We look for the biaxial strain in the (001) plane that brings the minimum direct gap of Si5GeN8 (I-4) to 3.82 eV, within 0.01 eV, calculating each setting with PBEsol in VASP. We can only run the calculations at -0.8, 0, +0.8 and +1.6 %.

First setting: +0.8 %. Result: 3.73 eV. Too low so far. To learn which way to move, we add a run at -0.8 %, which gives 3.82 eV. This meets the target of 3.82 eV within the tolerance. The search is complete.